The objective was a density of 4.980 g/cm³ (tolerance 0.004 g/cm³) for NbAlO4 (P2_12_12), adjusted through the biaxial strain in the (100) plane. Runs were done in SIESTA with vdW-DF-cx. Runs were possible only at -1, -0.5, 0, +0.5 and +1 %.

The starting point was 0 %. The result was 4.966 g/cm³.

It was known that stretching a crystal usually lowers its density. As the current value was too low, the search moved to -1 %, which gave 5.011 g/cm³.

A straight line through the last two runs reached the target at about -0.31 %. The nearest available setting was -0.5 %, which gave 4.988 g/cm³.

Between the neighbouring settings -0.5 % and 0 % the result crossed 4.980 g/cm³, but no available setting came within the tolerance. The best result was 4.988 g/cm³, from -0.5 %. A linear estimate placed the crossing near -0.32 %.